# Screening crystals of four elements for a wanted maximum zone-centre phonon frequency without LO shift

Which of these 12 crystals of four elements has a maximum zone-centre phonon frequency without LO shift of 614 cm⁻¹, to within 20 cm⁻¹? We work through them one at a time with MACE-MPA-0 in MACE.

The table below lists the mean atomic mass of each candidate, which is already known.

```
candidate    structure  mean atomic mass (u)
Sr2CaTa3O9        Cmmm                 60.14
Cd2GeSn2O8        C2/m                 50.99
Sc2GaInO6        P-3m1                 37.04
Al2SiGeO7           Cm                 24.24
Zr3Mo3CN5         P3m1                 53.63
Hf3Co3SiGe2        P-6                 98.40
ZnCdNi4O8        F-43m                 38.61
SnSbPS6             R3                 51.53
Sc2AlGa3N6          Cm                 34.18
La2AlGa3Ni2       Amm2                 78.92
MnCoSb2As2          Pm                 84.54
LaCeTeO2          I4mm                 87.73
```

For crystals of four elements, earlier results show a maximum zone-centre phonon frequency without LO shift that is mostly lower where the mean atomic mass is higher. We let this guide which candidate to try.

1. First up is Sc2GaInO6, with a result of 588 cm⁻¹.
2. Since we fell short, we look for a lower mean atomic mass. Sc2AlGa3N6, at 34.18 u, gives 624 cm⁻¹.

That is close enough to 614 cm⁻¹, and this crystal is the one we were after.